The aim here is to find the pressure at which the density of Pt (fcc) equals 22.448 g/cm³ to within 0.060 g/cm³. The calculations use LDA as implemented in VASP 6.6.1. Calculations are available only at 0, 5, 10 and 20 GPa.

The search starts at 0 GPa, where the result is 21.821 g/cm³. So far the value is too low. It is known that pressure raises the density. The next run accordingly used 10 GPa and obtained 22.486 g/cm³. This meets the target 22.448 g/cm³ within the tolerance, and no further run is needed. An interpolation between the calculated points puts exactly 22.448 g/cm³ at about 9.43 GPa.